To determine the pressure that gives Na2S (antifluorite) a volume per atom of 20.51 Å³ (within 0.20 Å³), I performed calculations with PBEsol in GPAW 26.7.0. Calculations are available only at the following settings: 0, 2, 4 and 8 GPa.

A first calculation at 8 GPa yields 19.13 Å³. The value so far is too low. Since pressure lowers the volume per atom, I move to 2 GPa, which gives 21.59 Å³.

From the last two runs, a linear estimate puts the target at roughly 4.6 GPa. At 4 GPa, the nearest available setting, the result is 20.60 Å³. This lies within the tolerance of the target, so I end the search here, after three runs.